Calculations with PET-OMAD-S in UPET 0.3.1 are used to find a share of Co replaced by Ni for CoSi2 (fluorite). At that setting, the linear thermal expansion coefficient at 300 K should equal 8.3 ×10⁻⁶/K within 0.3 ×10⁻⁶/K. Runs are possible at 0, 25, 50, 75 and 100 %, and at no other setting.

We begin at 75 %. The result is 10.0 ×10⁻⁶/K. The result lies too high. A single run cannot tell us the direction. A second run at 100 % gives 11.5 ×10⁻⁶/K.

A straight line through the last two runs reaches the target at about 47 %. The nearest available setting is 50 %. It gives 9.0 ×10⁻⁶/K. A linear estimate from the last two results points to about 36 %. We take the closest setting, 25 %, and obtain 8.1 ×10⁻⁶/K. The result is close enough to 8.3 ×10⁻⁶/K. The search is complete after four runs.